To find which of 10 films that contain hafnium reaches a surface energy of 0.974 J/m² within 0.080 J/m², calculations with PBEsol in VASP are made candidate by candidate. For each candidate, earlier calculations give the mean nearest-neighbour distance shown in the table.

| candidate | crystal structure | film | mean nearest-neighbour distance (Å) |
|---|---|---|---|
| HfSnO4(010) | Cmmm | 6.8 Å | 1.991 |
| HfVO4(010) | Cmmm | 13.2 Å | 1.922 |
| ZrHfO4(110) | I4_1/a | 3.6 Å | 1.980 |
| HfTiSi4(010) | Amm2 | 7.2 Å | 2.486 |
| HfTaC2(110) | P4/mmm | 11.3 Å | 2.191 |
| HfTiN(010) | Cmmm | 7.5 Å | 2.106 |
| Hf4CdPt(100) | C2/m | 22.6 Å | 2.873 |
| HfIr3(111) | Cu3Au type | 9.1 Å | 2.715 |
| HfPt2TeSe5(010) | Cm | 5.6 Å | 2.473 |
| ZrHfAl6(100) | I4mm | 9.9 Å | 2.811 |

Since earlier results for films that contain hafnium show a larger mean nearest-neighbour distance mostly going with a higher surface energy, the candidates are chosen accordingly.

To begin with, HfTiN(010) is calculated and yields 2.830 J/m². Too high a result calls for a smaller mean nearest-neighbour distance, and HfVO4(010), with 1.922 Å, gives 0.650 J/m². On a straight line through the two latest results, the target lies near a mean nearest-neighbour distance of 1.949 Å. Among the remaining candidates, ZrHfO4(110) (1.980 Å) is closest and yields 0.987 J/m². Since this is within the tolerance of the target value, this crystal is the one that was looked for, found after three runs.